### Adjusting pressure to reach a target mean nearest-neighbour distance in SrFePbBiO6 (F-43m)

The aim is to find the pressure at which the mean nearest-neighbour distance of SrFePbBiO6 (F-43m) reaches 2.0995 Å, within 0.0020 Å, using PBEsol calculations in VASP. The available settings are 0, 3, 6 and 9 GPa, and runs at settings in between are not possible.

The search begins at 3 GPa, which gives 2.0859 Å.

Our value at this stage is too low, and pressure usually brings the atoms closer together. The next setting is therefore 0 GPa, with a result of 2.0990 Å. Being within the tolerance, this result concludes the search.